Among 12 crystals of space group I4/mmm that contain silicon, a crystal is sought whose density equals 6.569 g/cm³, within 0.200 g/cm³. Each candidate is calculated in turn with PET-OMat-S in UPET 0.3.1.

The table below gives the mean atomic mass of each candidate, which is available in advance.

| candidate | mean atomic mass (u) |
|---|---|
| ZrCo2Si2 | 53.1 |
| Ga2Fe9Si | 55.8 |
| CaCo2Si2 | 42.8 |
| LaOs2Si2 | 115.1 |
| LaFe2Si2 | 61.4 |
| HfMo2Si2 | 85.3 |
| LaNi2Si2 | 62.5 |
| YPd2Si2 | 71.6 |
| YRu2Si2 | 69.4 |
| HfTi2Si2 | 66.1 |
| VSi2 | 35.7 |
| CePd2Si2 | 81.8 |

Among crystals of space group I4/mmm that contain silicon, a higher mean atomic mass has mostly gone with a higher density in earlier results. The choice of candidate follows this.

As a starting point, LaNi2Si2 is calculated, giving a density of 6.350 g/cm³. A higher mean atomic mass is needed after this low result, and YRu2Si2, at 69.4 u, is calculated next, giving 6.896 g/cm³. A linear estimate puts the target at a mean atomic mass of about 65.3 u. Of the remaining crystals, HfTi2Si2 is nearest, at 66.1 u, and it yields 6.647 g/cm³. In total three runs were needed to find the crystal that was looked for.